The task is set for SiC (P6_3mc). At which biaxial strain in the (0001) plane does its volume per atom come to 10.301 Å³, within 0.030 Å³? Calculations with PBE in VASP are used to answer this. No settings other than -1, 0, +1 and +2 % can be used for the runs.

The first run is made at 0 %. It gives 10.495 Å³.

The present value is too high. The side to search is set by a known relation: stretching a crystal usually gives it more volume. Accordingly -1 % is used. It yields 10.306 Å³. The result is close enough to 10.301 Å³, and the search is complete.